This search covers 11 crystals of two elements. The target is an effective hole mass of 1.43 mₑ, within 0.04 mₑ. We run LDA in FLEUR for one candidate at a time. Before these calculations, the structures were relaxed with a different method, PBE+D3(BJ).

We already know the minimum direct gap of every candidate from earlier calculations:

```
candidate	structure	minimum direct gap (eV)
MoSe2	R3m	1.54
WS2	P6_3/mmc	1.81
MoS2	R3m	1.77
MgCl2	R-3m	5.17
SrO	P4/nmm	3.04
PbI2	CdI2 type	2.00
CdI2	CdI2 type	2.29
PtO2	CdI2 type	1.84
BaO	P4/nmm	3.38
ZrS2	CdI2 type	1.30
AlCl3	C2/m	4.97
```

This rule holds for crystals of two elements in earlier results: if the minimum direct gap is larger, the effective hole mass is mostly larger too. It guides the search.

For MoSe2, the first candidate, the effective hole mass is 0.88 mₑ.

This falls short. We try SrO, with a larger minimum direct gap of 3.04 eV. It gives 1.45 mₑ.

This value is close enough to 1.43 mₑ. We have found our crystal.